At which share of Se replaced by Te does the lattice parameter b of HfSeS (single layer) reach 6.506 Å, within 0.007 Å? Calculations with PBE in GPAW answer this. Only the settings 0, 25, 50, 75 and 100 % are available for runs.

The first run, at 50 %, gives 6.493 Å.

The result falls short of the target. We need a second point to find the direction. At 100 % we get 6.571 Å.

The target lies between the results at 50 % and 100 %. The next run is at 75 %, between the two. It gives 6.529 Å.

No setting meets the target of 6.506 Å. It falls between the results for 50 % and 75 %, which are neighbours. Both miss the tolerance. 50 % comes closest, at 6.493 Å. Linear interpolation places the target near 59 %.

The runs are collected below in the order in which they were done.

```
share replaced (%)  b (Å)
50                  6.493
100                 6.571
75                  6.529
```